At which biaxial strain in the (0001) plane does the effective electron mass of NaS (P6_3/mmc) come to 0.647 mₑ, within 0.005 mₑ? This was determined from GLLB-SC calculations performed in GPAW. The geometries were taken from earlier relaxations performed with r2SCAN. Runs are available at 0, +1, +2 and +3 % and at no other settings.

The first run was performed at 0 % and gave 0.586 mₑ.

An extreme setting was used for the first run, and its value fell short of the target. The remaining candidates therefore all lay to one side of it. Moving to +2 % gave 0.646 mₑ.

With this value inside the tolerance, the search was concluded.